# Finding the pressure that gives Nb2MoO8 (Cmm2) a target lattice parameter c

The task is to find the pressure that puts the lattice parameter c of Nb2MoO8 (Cmm2) at 3.875 Å, with a tolerance of 0.004 Å. We calculate with r2SCAN, using VASP. The available settings are 0, 2.5, 5 and 7.5 GPa. There are no runs at any other setting.

Starting point: 0 GPa, which gives 3.957 Å. Current value: too high. The physics says that pressure usually shortens the lattice parameters, so the next setting is 5 GPa, and it yields 3.898 Å.

On a straight line through the last two results, the target sits at about 6.9 GPa. At 7.5 GPa, the nearest setting, we get 3.875 Å. That meets the target of 3.875 Å within the tolerance, which ends the search.